Search over biaxial strain in the (001) plane for a target density of ZrWMo (Imma)

The aim was to find the biaxial strain in the (001) plane that brings the density of ZrWMo (Imma) to 11.055 g/cm³, within 0.009 g/cm³. I calculated it with EAM in LAMMPS. The answer has to come from runs at -0.5, 0, +0.5 and +1 %, as I cannot run at any other setting.

A first calculation at 0 % gives 11.180 g/cm³.

So far the value is too high. Since stretching a crystal usually lowers its density, I moved to +1 %, which gives 11.059 g/cm³. With 11.059 g/cm³ at +1 %, the target is met after two runs.